Search over biaxial strain in the (0001) plane for a target density in SiGe (P-6m2)

The task is to find the biaxial strain in the (0001) plane at which the density of SiGe (P-6m2) reaches 3.87 g/cm³, within 0.02 g/cm³, using r2SCAN calculations in VASP 6.6.1. The available settings were limited to 0, +1.2, +2.4 and +3.6 %.

At 0 %, the first run yields 3.92 g/cm³.

With the value too high, the choice of the next setting follows from the fact that stretching a crystal usually lowers its density. It is +2.4 %, with a result of 3.76 g/cm³.

According to a straight line through the two latest runs, the target should be met near +0.7 %. The nearest setting, +1.2 %, gives 3.84 g/cm³.

None of the settings meets the tolerance. The results for 0 % and +1.2 %, which are neighbours, lie on either side of 3.87 g/cm³. Closest is +1.2 % with 3.84 g/cm³, and linear interpolation between the two places the target near +0.7 %.